Which biaxial strain in the (10-10) plane gives AlGa3SbP3 (P3m1) an in-plane stress of -4.198 GPa, within 0.400 GPa? Runs with GFN1-xTB in tblite settle this. Restrict the search to -3, -1.5, +1.5 and +3 %, since these are the only settings at which runs can be carried out.

The first run, at +1.5 %, gives 1.887 GPa.

At present the value is too high. It is known that more stretching needs more tensile stress, so the search moves to -3 %. This gives -4.152 GPa.

This falls within the tolerance, which ends the search.